We search for the pressure that brings the mean nearest-neighbour distance of TiNbRu2 (Heusler) to 2.681 Å ± 0.003 Å. All runs use PBE in SIESTA. The available settings are 0, 5, 10 and 15 GPa. No other settings can be run.

We start at 0 GPa. The result is 2.715 Å. The current result is too high. It is known that pressure usually brings the atoms closer together. This points to 10 GPa, which gives 2.679 Å. At 10 GPa, the result of 2.679 Å lies within tolerance of the target. The search ends here. By interpolation, a value of exactly 2.681 Å corresponds to about 9.44 GPa.